**Biaxial strain in the (001) plane and the density of BaSr2Sn3O9 (P4/mmm)**

Calculations with rigid-ion Morse in LAMMPS were used to find at which biaxial strain in the (001) plane the density of BaSr2Sn3O9 (P4/mmm) came to 6.655 g/cm³, within 0.010 g/cm³. The settings open to the runs were limited to -1.6, -0.8, 0, +0.8 and +1.6 %.

The starting point was 0 %, where the value came out as 6.588 g/cm³. The last value was too low. The next setting, -1.6 %, was taken from the side indicated by the fact that stretching a crystal usually lowers its density, and the run gave 6.730 g/cm³. A linear estimate from the last two runs put the target at about -0.75 %, so the next run was at -0.8 %, the closest setting available. It gave 6.659 g/cm³. This met the target within the tolerance. In all, three runs were made.

All runs described above are listed below in the order in which they were carried out.

```
strain (%)  density (g/cm³)
0                     6.588
-1.6                  6.730
-0.8                  6.659
```